Using UPET with PET-OMat-S, the transverse speed of sound is calculated for one candidate at a time, to find which of 13 crystals that contain selenium has a value of 2.73 km/s, within 0.06 km/s.

From previous calculations, the volume per atom is known for all of the candidates. These values are collected in the table.

| candidate | volume per atom (Å³) |
|---|---|
| AlSnAsSe (P4/mmm) | 22.9 |
| InAg2BSe4 (I-4) | 24.1 |
| CsBiP2Se6 (P2_1) | 32.2 |
| RbBiP2Se6 (P2_1) | 30.7 |
| Mn5HgTe4Se2 (P3m1) | 30.9 |
| Y3Au3Se4S2 (R3) | 26.7 |
| LiPSe2 (C2/m) | 21.6 |
| FeCo8Se3S5 (I4mm) | 14.9 |
| Li2Ga2TeSe3 (Fmm2) | 25.3 |
| ZnHg3Se3S (R3m) | 27.9 |
| MgZnCd2Se4 (I-4) | 27.4 |
| Cd5Te4Se (R3m) | 35.0 |
| Hf2Sn2TeSe4S3 (P1) | 34.4 |

Earlier results for crystals that contain selenium show that those with a larger volume per atom mostly have a lower value of the transverse speed of sound. This was used to guide the choice of candidates.

The first calculation is for MgZnCd2Se4 and gives 1.97 km/s. Since the result is below the target, a crystal with a smaller volume per atom is chosen next. This is LiPSe2, whose volume per atom is 21.6 Å³, and it gives 1.84 km/s. Against the rule of thumb, LiPSe2 gives a value further from the target. So the volume per atom is only a rough guide, and more candidates are tried. Since the result is below the target, a crystal with a smaller volume per atom is chosen next. This is FeCo8Se3S5, whose volume per atom is 14.9 Å³, and it gives 2.71 km/s. Since this lies within the tolerance, this crystal is the one being searched for.